Target: a c-axis lattice thermal conductivity at 300 K of 61.33 W/(m K) for GeO2 (rutile), within 0.50 W/(m K). Setting to vary: pressure. Each value is calculated with PET-OMAD-S+D3(BJ) in UPET. Runs are possible only at 0, 2, 4 and 8 GPa.

The search begins at 0 GPa, where the value is 58.82 W/(m K). As the first run was made at an end of the range and fell short, there is just one direction left to explore. Trying 4 GPa gives 64.09 W/(m K).

A straight line through the last two runs reaches the target at about 1.9 GPa. The nearest available setting is 2 GPa. It gives 61.49 W/(m K). Result: 2 GPa, with 61.49 W/(m K). That meets the target. Runs used: three runs.